The target was a volume per atom of 9.4 Å³, within 0.5 Å³, among 9 crystals that contain rhenium. Each candidate was calculated separately with PBEsol in the unnamed plane-wave code. The table below gave the known mean atomic mass of each candidate.

```
candidate,structure,mean atomic mass (u)
Ga7ReAs8,P1,79.60
ReB2,P6_3/mmc,69.28
LaRe,CsCl type,162.56
ReTe2,CdI2 type,147.14
LaReN3,cubic perovskite,73.43
BaRe,CsCl type,161.77
EuRe3,Cu3Au type,177.65
Be2Re,P6_3/mmc,68.08
Re2C,P6_3/mmc,128.14
```

Among crystals that contain rhenium, a higher mean atomic mass had mostly gone with a larger volume per atom in earlier results, and the candidates were chosen accordingly.

The first candidate, LaReN3, gave a volume per atom of 12.1 Å³. A result that high called for a lower mean atomic mass. The next candidate, Be2Re, with a mean atomic mass of 68.08 u, gave 9.7 Å³. The result matched the target of 9.4 Å³ within the tolerance, so this crystal was the one sought.